Finding the strain along [010] under uniaxial stress at which HfO2 (Pca2_1) attains a chosen mean nearest-neighbour distance

This section concerns the strain along [010] under uniaxial stress needed for the mean nearest-neighbour distance of HfO2 (Pca2_1) to reach 2.0616 Å, within a tolerance of 0.0008 Å. I ran PBEsol calculations in Quantum ESPRESSO 7.5 at successive settings. Calculations can be carried out only at the following settings: -3, -2, -1 and 0 %.

My first run used -2 % and gave a value of 2.0501 Å. The value obtained so far was too low. Since stretching a crystal usually moves its atoms apart, I chose 0 % as the next setting, which gave 2.0612 Å. The value at 0 %, 2.0612 Å, satisfies the target. This required two runs altogether.